## Screening crystals that contain carbon for a target Young's modulus

To find a crystal among 12 crystals that contain carbon whose Young's modulus equals 239.64 GPa within 20.00 GPa, we calculated the Young's modulus candidate by candidate using MACE-MPA-0 in MACE 0.3.16.

Earlier calculations provide the formation energy for each candidate, and these values are collected in the following table.

\begin{tabular}{lrr}
\hline
candidate & structure & formation energy (eV/atom) \\
\hline
Hf4VC5 & I4/mmm & -0.8216 \\
HfTa3C4 & Pm-3m & -0.7729 \\
Mg2Co3Pd3C2 & P-4m2 & -0.0589 \\
MgGeSeC & R3m & 0.2653 \\
Hf2TiC2N & P3m1 & -1.2702 \\
HfC & zinc blende & -0.3773 \\
Rb4AuIrC4 & P-3m1 & 0.0282 \\
TiTaSiC & P4/mmm & -0.0905 \\
MgSnSeC & R3m & 0.2777 \\
CaTaB4C4 & P4/m & -0.0677 \\
NbSi4Ge4C & R3m & 0.2568 \\
TaWSiC & C2/m & -0.1857 \\
\hline
\end{tabular}

Earlier results for crystals that contain carbon show that those with a higher formation energy mostly have a lower Young's modulus, and this trend guided the choice among the candidates.

1. We began with Hf4VC5, for which the calculation yields 446.03 GPa.
2. The value exceeds the target, and we therefore selected TaWSiC, whose formation energy of -0.1857 eV/atom is higher. Its calculation gives 248.20 GPa.

The crystal thus meets the target of 239.64 GPa within the tolerance and is the one the search was aimed at.